Finding the biaxial strain in the (0001) plane that gives Be2AlGaIr4 (R-3m) a chosen strain normal to the plane

We asked at which biaxial strain in the (0001) plane the strain normal to the plane of Be2AlGaIr4 (R-3m) reaches -0.605 %, to within 0.100 %, and answered this with PBEsol calculations in VASP. Only the settings -1.6, -0.8, +0.8 and +1.6 % are accessible in these calculations.

A first run at +1.6 % gives -1.281 %. Our value is too low. We know that a crystal that is stretched in a plane usually gets thinner across it, so the next setting to try is -0.8 %, and it yields 0.748 %.

A straight line through the last two runs reaches the target at about +0.80 %. The nearest available setting is +0.8 %, which gives -0.673 %. The result falls within the tolerance, which completes the search after three runs.